**Which of the crystals that contain aluminium has the wanted minimum direct gap**

Question: which of 12 crystals that contain aluminium has a minimum direct gap of 1.995 eV, within 0.200 eV? Minimum direct gap was calculated one candidate at a time with DD-PBE0 in the unnamed code. The input structures are r2SCAN-relaxed.

The table lists the candidates and their mean atomic mass, which is known in advance.

| candidate | mean atomic mass (u) |
|---|---|
| Al2Se2S (Imm2) | 48.79 |
| AlAuS2 (I-42d) | 72.02 |
| ZnAlPSe (R3m) | 50.58 |
| NaAlS2 (I-42d) | 28.52 |
| AlAgS2 (I-42d) | 49.74 |
| AlGaSe5 (I-4) | 70.22 |
| LiAlS2 (I-42d) | 24.51 |
| AlGaS5 (I-4) | 36.71 |
| ZnAlSbSe (R3m) | 73.27 |
| NbAlO4 (C2/m) | 30.65 |
| AlAuSe2 (I-42d) | 95.47 |
| AlSb (zinc blende) | 74.37 |

The choice is guided by earlier results for crystals that contain aluminium, where a higher mean atomic mass mostly came with a smaller minimum direct gap. I started with NbAlO4. Result: 6.189 eV. Too high, so next a crystal with a higher mean atomic mass: AlSb (74.37 u), which gives 2.016 eV. That is close enough to 1.995 eV to be within the tolerance, so this crystal is the one sought.